For MgZnO2 (P3m1), the electron affinity is to be brought to 3.48 eV, within 0.01 eV, by choice of thickness of a film with (11-20) faces. Each run is a calculation with PBEsol in VASP. Admissible settings: 4.9, 6.5, 8.2 and 9.8 Å. No intermediate values can be computed.

A first calculation at 6.5 Å returns 3.59 eV. Since the value exceeds the target and one run gives no direction, the next run is at 8.2 Å. The result is 3.65 eV. The last step went the wrong way, so the next run is at 4.9 Å, on the other side. It gives 3.48 eV. The deviation from the target 3.48 eV is within the tolerance. The search ends here.

The complete sequence of runs is given in the following table.

| thickness (Å) | electron affinity (eV) |
|---|---|
| 6.5 | 3.59 |
| 8.2 | 3.65 |
| 4.9 | 3.48 |